We search 14 single layers for a minimum direct gap of 2.16 eV, within 0.10 eV. Each candidate needs its own calculation. These use r2SCAN+D3(BJ) in the unnamed code. We start from known values. The table shows the mean nearest-neighbour distance of each candidate, taken from earlier calculations.

| candidate | mean nearest-neighbour distance (Å) |
|---|---|
| IrBr3 | 2.494 |
| InTe | 2.814 |
| Ga4Se3S | 2.407 |
| Al2GaTe3 | 2.574 |
| FeSn2C6N6 | 1.343 |
| Sn3TeSe8 | 2.723 |
| In2TeSe | 2.740 |
| W2TeS3 | 2.454 |
| V2Pd3S8 | 2.173 |
| PbF4 | 2.036 |
| Bi5SbTe9 | 3.068 |
| SiBiTe3 | 2.605 |
| Hf3SnSe2S6 | 2.568 |
| MgSn5O6 | 2.122 |

Among single layers, a larger mean nearest-neighbour distance mostly goes with a smaller minimum direct gap. This is known from earlier results. It guides the choice of candidates.

The first calculation is for Al2GaTe3. It gives 2.02 eV.

Too low. We move to a smaller mean nearest-neighbour distance and choose IrBr3 (2.494 Å). The result is 2.18 eV.

The value agrees with 2.16 eV within the tolerance. So this crystal is the one we wanted.